### YSc3AlInN6 (Pmm2): setting the band gap by means of strain along [100] under uniaxial stress

Calculations with PBEsol in VASP are carried out at several settings of strain along [100] under uniaxial stress in order to determine where the band gap of YSc3AlInN6 (Pmm2) reaches 0.742 eV, within 0.002 eV. Runs can be carried out at -1.6, -0.8, 0, +0.8 and +1.6 % only.

A first calculation is carried out at 0 %. It gives 0.736 eV. This is too low. Since a single run does not show in which direction to move, a second run is made at +0.8 %, giving 0.741 eV. As this lies within the tolerance, the search terminates here.